## Search over shear strain between [100] and [010] for a chosen mean nearest-neighbour distance of NbVGa6 (C2/m)

At which shear strain between [100] and [010] does the mean nearest-neighbour distance of NbVGa6 (C2/m) reach 2.558 Å, within 0.002 Å? I answer this with LDA calculations in GPAW. The available settings are 0, +2.25, +4.5 and +6.75 %. I cannot run the calculation at any other value.

I start at 0 %, which gives 2.598 Å. Because the first run, at the end of the range, gave a value that was too high, I could only move in one direction. I chose +4.5 % and obtained 2.572 Å. From the last two runs, a linear estimate gives roughly +6.9 %. I use +6.75 %, as close as the settings allow, and get 2.558 Å. The search is complete after three runs, as the result falls within the tolerance.